**Finding the biaxial strain in the (001) plane at which Ni2SiGe (Pmc2_1) has the desired density**

To find the biaxial strain in the (001) plane at which Ni2SiGe (Pmc2_1) has a density of 6.80 g/cm³ (within 0.02 g/cm³), I ran rev-vdW-DF2 calculations in CP2K. We can run the calculations at -2.4, -1.2, 0, +1.2 and +2.4 % and at no other setting.

I started at +1.2 %, which gives 6.90 g/cm³.

So far the value is too high. The next setting follows from the fact that stretching a crystal usually lowers its density, which points to +2.4 %. Its result is 6.80 g/cm³. With this result inside the tolerance, the search is complete after two runs.